The task is to find, among 12 crystals that contain zinc, a crystal with a minimum direct gap of 0.59 eV to within 0.09 eV. Each candidate is calculated in turn with HSE06 in the unnamed plane-wave code.

The volume per atom of each candidate is known from earlier calculations and is listed in the following table.

<table>
<tr><th>candidate</th><th>structure</th><th>volume per atom (Å³)</th></tr>
<tr><td>ZnCu2SnSe3S</td><td>Cm</td><td>22.591</td></tr>
<tr><td>TiZnCu2Se2S2</td><td>Fmm2</td><td>20.715</td></tr>
<tr><td>ZnO</td><td>R3m</td><td>11.940</td></tr>
<tr><td>ZnAg2SnS4</td><td>I-4</td><td>23.292</td></tr>
<tr><td>ZnWN2</td><td>P6_3/mmc</td><td>9.761</td></tr>
<tr><td>ZnAu2SiSe2S2</td><td>C2</td><td>22.567</td></tr>
<tr><td>ZnCd4Te4Se</td><td>I-4m2</td><td>32.720</td></tr>
<tr><td>ZnMoO4</td><td>P2/c</td><td>10.991</td></tr>
<tr><td>LaZnAuSb2</td><td>P3m1</td><td>27.919</td></tr>
<tr><td>SrZn2O3</td><td>Cmmm</td><td>14.045</td></tr>
<tr><td>ZnTe</td><td>R3m</td><td>29.028</td></tr>
<tr><td>ZnCu2GeTe4</td><td>I-42m</td><td>27.509</td></tr>
</table>

The choice of candidates was guided by earlier results for crystals that contain zinc, in which a larger volume per atom mostly came with a smaller minimum direct gap.

The first candidate is LaZnAuSb2, whose minimum direct gap comes out as 0.20 eV. The result is below the target, so ZnAg2SnS4, with a smaller volume per atom of 23.292 Å³, is calculated next and gives 1.69 eV. The straight line through the last two points reaches the target at a volume per atom near 26.708 Å³, and ZnCu2GeTe4, whose volume per atom of 27.509 Å³ is closest among those left, yields 0.57 eV. Since this result lies within the tolerance, the crystal is the one sought, and no further candidates were needed.